I looked for the share of La replaced by Bi at which La3GaBr3 (Pm-3m) has a density of 6.51 g/cm³, allowing 0.07 g/cm³ either way, using PBE in CP2K 2026.2. The calculations can only be carried out at 0, 33.3, 66.7 and 100 %, so the answer is limited to these settings.

The calculation at 0 %, the first of the series, gave 5.15 g/cm³. 33.3 % was tried next, because the first run, made at the end of the range of settings, gave a value that was too low and left candidates on one side only. It gave 5.46 g/cm³.

This was a step in the right direction but not a sufficient one, so I went on to 100 %. It gave 6.54 g/cm³. With this result the target is met within the tolerance, after three runs. Between the runs, exactly 6.51 g/cm³ would lie at about 98.1 %, by interpolation.

All runs referred to so far appear in the table below, in the sequence in which they were performed.

| share replaced (%) | density (g/cm³) |
|---|---|
| 0 | 5.15 |
| 33.3 | 5.46 |
| 100 | 6.54 |